The question is which of 11 crystals of space group Imm2 has a bulk modulus of 42.6 GPa, within 9.0 GPa. The bulk modulus is calculated for one candidate at a time with PET-OMAD-S in UPET 0.3.1. From earlier calculations, the mean nearest-neighbour distance of the candidates is as follows.

```
candidate    mean nearest-neighbour distance (Å)
Ti2VCN2                                   2.0623
HfMoAs2                                   2.5840
Ti2NbCN2                                  2.1138
B3SbAsP                                   2.0612
Ga3AsP2                                   2.3671
Sc3GaInN5                                 2.1829
In3BiTe4Se2                               2.9767
HfTaMoC3                                  2.2135
Hf2NbCN2                                  2.2204
In3SbAs2                                  2.6661
Sc2GeSeS3                                 2.5292
```

Among crystals of space group Imm2, a larger mean nearest-neighbour distance has mostly gone with a lower bulk modulus in earlier results, and the choice is made accordingly.

The first calculation, for B3SbAsP, yields a bulk modulus of 131.0 GPa. Since the value is too high, the search moves to a larger mean nearest-neighbour distance and takes Hf2NbCN2 (2.2204 Å), which yields 262.3 GPa. Contrary to expectation, the calculation for Hf2NbCN2 moves the result away from the target. The mean nearest-neighbour distance is therefore not decisive by itself. The search is continued. Since the value is too high, the search moves to a larger mean nearest-neighbour distance and takes In3BiTe4Se2 (2.9767 Å), which yields 47.2 GPa. Since this crystal matches the target of 42.6 GPa, the search concludes with it.